The volume per atom of WMoO6 (Pmm2) as a function of biaxial strain in the (010) plane

For WMoO6 (Pmm2), we seek the biaxial strain in the (010) plane giving a volume per atom of 14.32 Å³, with a tolerance of 0.02 Å³, from PET-OMat-S calculations carried out in UPET. Calculations are available only at 0, +0.5, +1 and +1.5 %.

We begin at +0.5 %, which gives 14.45 Å³. The value so far is too high. Since stretching a crystal usually gives it more volume, the next run used 0 %, which gave 14.33 Å³. This result lies within the tolerance, which ends the search after two runs.